The aim of this search is to identify, among 11 films that contain titanium, one whose density of states near the Fermi level equals 0.922 states/eV per atom to within 0.020 states/eV per atom. Each candidate was calculated individually with the unnamed code at the PBEsol level. The table below gives the mean nearest-neighbour distance of each candidate, taken from earlier calculations.

| candidate | crystal structure | film | mean nearest-neighbour distance (Å) |
|---|---|---|---|
| Ti5Te2Se3(11-20) | – | 8 Å, Te at the surface | 2.521 |
| HfTiCN(11-20) | R3m | 9.4 Å | 2.087 |
| Ti3Ta2Mo5(010) | – | 12 Å, Ta at the surface | 2.680 |
| Ti10Ta5Bi3P2(110) | – | 12 Å, P at the surface | 2.741 |
| Ti4Al5Ag(110) | P4/mmm | 6.0 Å | 2.744 |
| Ti2GaC(10-10) | P6_3/mmc | 13.2 Å | 2.239 |
| Zr2Ti3W5C10(11-20) | – | 8 Å, Zr at the surface | 2.084 |
| Ti2Ta2NbSi2Ge2(001) | – | 13 Å, Ti at the surface | 2.605 |
| TiCo3(111) | – | 8 Å, Co at the surface | 2.455 |
| TiNi8Si2Ge(010) | – | 10 Å, Ti at the surface | 2.304 |
| Hf4TiN5(110) | I4/mmm | 8.9 Å | 2.130 |

Previous results for films that contain titanium show a general tendency for the density of states near the Fermi level to be higher when the mean nearest-neighbour distance is larger, and candidates were chosen with this in mind. For HfTiCN(11-20), taken first, the result is 0.393 states/eV per atom. The value lies below the target. The next candidate, Ti2Ta2NbSi2Ge2(001), has a larger mean nearest-neighbour distance of 2.605 Å and yields 0.950 states/eV per atom. From the last two results, a linear estimate gives a mean nearest-neighbour distance of approximately 2.579 Å. Among the candidates not yet calculated, Ti5Te2Se3(11-20) (2.521 Å) is nearest, and its value is 0.912 states/eV per atom. Its value matches the target of 0.922 states/eV per atom within the tolerance, so this is the crystal being looked for.